Target: density = 6.20 g/cm³ ± 0.30 g/cm³. Candidates: 13 crystals that contain copper. Method: PBEsol in SIESTA, one candidate per run.

The following table gives the known mean atomic mass of all candidates.

| candidate | structure | mean atomic mass (u) |
|---|---|---|
| Cu4TeSe5 | I4/m | 77.66 |
| Cu3Au3Sn2 | Pm | 127.37 |
| CdCu2GeTe4 | I-4 | 102.82 |
| Cu4AgRh | Cm | 77.49 |
| CsCuO | Cmcm | 70.82 |
| Na3Cu5O4 | Cm | 37.56 |
| Cu3Pt | Cu3Au type | 96.43 |
| AlCuSe2 | P6_3/mmc | 62.12 |
| Cs2TiCu2Se4 | P4_2/mcm | 84.07 |
| CuAu | P4/mmm | 130.26 |
| Ba2LuCu3O7 | Pmmm | 57.87 |
| Co2Cu | C2/m | 60.47 |
| CuAsS | Pnma | 56.84 |

The choice is guided by earlier results for crystals that contain copper, in which a higher mean atomic mass was mostly accompanied by a higher density.

1. Run 1: CuAsS, 4.87 g/cm³.
2. The result falls short of the target. The next candidate has a higher mean atomic mass: CsCuO (70.82 u), giving 4.73 g/cm³.
3. Deviation: the result for CsCuO lies further from the target, although its mean atomic mass suggested otherwise. The mean atomic mass is not decisive by itself. The search is continued. Since the value lies below the target, Cs2TiCu2Se4 is chosen for its higher mean atomic mass of 84.07 u. It yields 5.25 g/cm³.
4. A straight line through the last two results puts the target at a mean atomic mass of about 108.28 u. Of the crystals left, CdCu2GeTe4 comes nearest, with 102.82 u, and gives 6.04 g/cm³.

The tolerance is met, and this crystal is the one looked for. The search took four runs.